Screening films that contain iron for a given value of net spin moment per atom

This section searches 10 films that contain iron for one whose net spin moment per atom is 1.68 μB, within 0.07 μB. Each candidate is calculated in turn with PBE in GPAW 26.7.0.

Earlier calculations provide the density of states near the Fermi level for every candidate, as listed in the table.

```
candidate         crystal structure                     film  DOS within 0.2 eV of the Fermi level (states/eV per atom)
MnFeGe4(100)                   I422                    5.9 Å                                                      0.628
FeSb2(010)                        –  10 Å, Sb at the surface                                                      0.770
MnFe2(0001)               CdI2 type                    4.9 Å                                                      0.900
MnFeNi2(101)                      –   8 Å, Mn at the surface                                                      0.914
FeCoNi(11-20)                  P3m1                    8.0 Å                                                      0.932
Fe4Ni3Ru2(10-10)                  –  10 Å, Ru at the surface                                                      1.246
FeCo(11-20)                    R-3m                    8.9 Å                                                      1.197
Fe2CoNi(110)                   Pmmm                    4.1 Å                                                      1.037
Fe3Pd(010)                     Cmmm                    4.2 Å                                                      0.901
LiFeAs(100)                  P4/nmm                    7.6 Å                                                      0.615
```

Among films that contain iron, a higher density of states near the Fermi level has mostly gone with a larger net spin moment per atom in earlier results, and the search uses this as a guide.

1. The search starts with LiFeAs(100), which gives a net spin moment per atom of 0.57 μB.
2. This is below the target, and FeCoNi(11-20) is chosen next for its higher density of states near the Fermi level of 0.932 states/eV per atom. It yields 1.71 μB.

The crystal therefore meets the condition, and no further candidates need to be checked.